Which biaxial strain in the (010) plane gives W2MoSi6 (C2/m) a strain normal to the plane of −0.22 %, allowing 0.05 %? The answer comes from calculations with PBEsol, run in the unnamed plane-wave code. Runs can only be done at -1, -0.5, +0.5 and +1 %. Nothing in between is available.

A first run at −1 % gives a value of 0.54 %. So far the result is too high. It is known that a crystal that is stretched in a plane usually gets thinner across it. This points to +0.5 % as the next setting, and it gives −0.25 %. This meets the tolerance, which ends the search after two runs.